For Ga3In3As5N (Pm), the strain along [001] under uniaxial stress is adjusted until the density comes to 5.75 g/cm³, within 0.01 g/cm³. The density is calculated with LDA in CP2K. Runs are available only at -1.6, -0.8, 0, +0.8 and +1.6 %.

The search starts at 0 %. The result is 5.80 g/cm³.
The last result was too high. The next setting was chosen on the side indicated by a known effect. That effect is that stretching a crystal usually lowers its density. With +1.6 %, the value is 5.74 g/cm³.
The search finished after two runs. The last result is within the tolerance.